### Finding the biaxial strain in its plane at which MoSeS (single layer) reaches a target minimum direct gap

At which biaxial strain in its plane does the minimum direct gap of MoSeS (single layer) reach 2.31 eV, within 0.03 eV? Calculations with GLLB-SC in GPAW answer this. The crystal structures had been relaxed with PBE before these calculations. Runs can only be done at -1, 0, +1 and +2 %. Nothing in between is available.

We start at 0 % and obtain 2.16 eV.
Too low so far, and one run alone gives no direction. At -1 %, the second run yields 2.31 eV.
This meets the tolerance, which ends the search after two runs.